**Finding a crystal with a given density of states near the Fermi level among crystals of space group R-3m**

Which of 9 crystals of space group R-3m has a density of states near the Fermi level of 0.194 states/eV per atom, within 0.010 states/eV per atom? I calculate the density of states near the Fermi level with PBEsol in ABINIT 10.8.3, one candidate at a time. I took the structures from an earlier relaxation with PBE.

The mean atomic mass of all candidates is known beforehand. It is given in the following table.

```
candidate  mean atomic mass (u)
Hf5Al2C3                     98
Ta5Al2C3                     99
SiSn                         73
HfNb4C5                      61
TiVC2                        31
NbVC2                        42
CoPtO2                       72
ZrVC2                        42
AgAu                        152
```

The choice follows what earlier results show for crystals of space group R-3m, namely that the density of states near the Fermi level tends to fall as the mean atomic mass rises.

The first candidate is HfNb4C5, with a density of states near the Fermi level of 0.258 states/eV per atom. That is too high, so I take a crystal with a higher mean atomic mass next: SiSn, whose mean atomic mass is 73 u. It gives 0.235 states/eV per atom. The straight line through the last two results crosses the target at a mean atomic mass near 94 u. The nearest candidate still open is Hf5Al2C3, with 98 u, and its result is 0.268 states/eV per atom. With Hf5Al2C3 the result went the wrong way, which shows that the mean atomic mass is not the only factor. I carry on. With the value above the target, the search moved to Ta5Al2C3, a crystal with a higher mean atomic mass (99 u), which gives 0.199 states/eV per atom. The result lies within the tolerance, so this crystal is the one sought.